### The volume per atom of TiMoTe2Se2 (P-6m2) as a function of biaxial strain in the (0001) plane: work so far

For TiMoTe2Se2 (P-6m2), the task is to tune the biaxial strain in the (0001) plane until the volume per atom is 22.03 Å³, within 0.05 Å³. Each setting is calculated with PBE+D3(BJ) in VASP 6.6.1. The setup allows runs at -1.6, -0.8, 0, +0.8 and +1.6 % only, and nothing in between.

At 0 %, the starting point, the result is 22.31 Å³. Our current value was too high. Physics helps here: stretching a crystal usually gives it more volume. That fixes the side of the next setting, -1.6 %, and the run there gave 21.82 Å³. The last two runs define a straight line that crosses the target at about -0.91 %. At -0.8 %, the closest setting we can use, the result is 22.05 Å³. That result falls inside the tolerance, and the search ends after three runs.